## Target minimum direct gap for Ga2CS (P3m1): search over biaxial strain in the (10-10) plane

For Ga2CS (P3m1), the biaxial strain in the (10-10) plane giving a minimum direct gap of 1.262 eV within 0.020 eV is located by calculations with LDA in VASP. Runs can be performed at 0, +1.2, +2.4 and +3.6 %, and at no other setting.

The search starts at 0 %, with a result of 1.408 eV. The first run used the extreme setting at one end of the available range, and its value was already too high. Only settings on one side of it could therefore bring the value down, and the next run used +2.4 %, which gave 1.141 eV.

A straight line through the last two runs reaches the target at about +1.3 %. The nearest available setting is +1.2 %, which gives 1.262 eV. The deviation from the target is within the tolerance. The search therefore ends.